The task is to find a biaxial strain in the (010) plane for ZrTiO4 (C2/m). At that biaxial strain in the (010) plane, the maximum zone-centre phonon frequency without LO shift should be 805.6 cm⁻¹, within 2.0 cm⁻¹. Calculations with PET-OMat-S in UPET 0.3.1 answer this. The settings at which a calculation may be performed are restricted to -0.75, 0, +0.75 and +1.5 %.

The first result is 827.1 cm⁻¹. It comes from the run at 0 %. Too high so far. One point cannot show the trend. The next run is at +1.5 %, and it gives 806.9 cm⁻¹. This is within the tolerance. The search ends here.